### Finding the pressure that gives Sr3SbAs (Pm-3m) a chosen minimum direct gap

The question is this. At what pressure does the minimum direct gap of Sr3SbAs (Pm-3m) reach 0.27 eV, within 0.01 eV? We answer it with PBEsol+D3(BJ) calculations in VASP. Calculations can be run at 0, 0.5, 1, 1.5 and 2 GPa, and at no other setting.

We start at 0.5 GPa. The result is 0.24 eV. The result lies below the target, and one run gives no direction. So we also run at 0 GPa, which gives 0.21 eV. A linear estimate from the last two points puts the target near 1.00 GPa. We run at 1 GPa, the closest setting on offer, and get 0.26 eV. The target is met, so the search finishes.